At which share of In replaced by Al does the longitudinal speed of sound of InP (zinc blende) reach 6.965 km/s, within 0.100 km/s? GFN1-xTB calculations in tblite 0.8.0 are used to find out. Runs are restricted to 0, 50, 75 and 100 %, with no intermediate settings possible.

The first run, at 50 %, gives 5.508 km/s. With the value too low and only one point so far, the next calculation is placed at 100 %, which yields 6.976 km/s. This meets the target within the tolerance, which ends the search. The interpolated setting for exactly 6.965 km/s is about 99.6 %.